### Which of the crystals of space group P-1 has the wanted effective hole mass

Problem: find a crystal among 8 crystals of space group P-1 with an effective hole mass of 1.43 mₑ, within 0.08 mₑ. Method: calculate the effective hole mass with r2SCAN+D3(BJ) in GPAW 26.7.0, candidate by candidate.

From earlier calculations we know the band gap of each candidate. These values are collected below.

| candidate | band gap (eV) |
|---|---|
| MnS2 | 0.364 |
| CuSiH12N2O6 | 1.560 |
| Zr3Se2S4 | 0.945 |
| PCl2 | 2.576 |
| CuGeH12N2O6 | 1.630 |
| Al2Ge4O11 | 2.968 |
| Hf3Se2S4 | 1.139 |
| CuSnH12N2O6 | 1.704 |

The choice is guided by earlier results for crystals of space group P-1, in which a larger band gap mostly comes with a larger effective hole mass.

First, Zr3Se2S4 is calculated. The result is 0.72 mₑ. To bring the value up, we pick a crystal whose band gap is larger: CuGeH12N2O6, at 1.630 eV. The result is 2.13 mₑ. A straight line through the last two results puts the target at a band gap of about 1.290 eV. Among the remaining candidates, Hf3Se2S4 comes nearest, with 1.139 eV, and gives 0.74 mₑ. The linear estimate from the last two results is a band gap of about 1.383 eV. Of the crystals left, CuSiH12N2O6, at 1.560 eV, is nearest, and it gives 1.89 mₑ. The search therefore ends without a match. Taken together, the results so far and the rule that guided the search place the band gap of the wanted crystal between 1.139 eV and 1.560 eV, yet none of the untried candidates falls in that range. The nearest value came from CuSiH12N2O6, at 1.89 mₑ. This conclusion rests on four runs.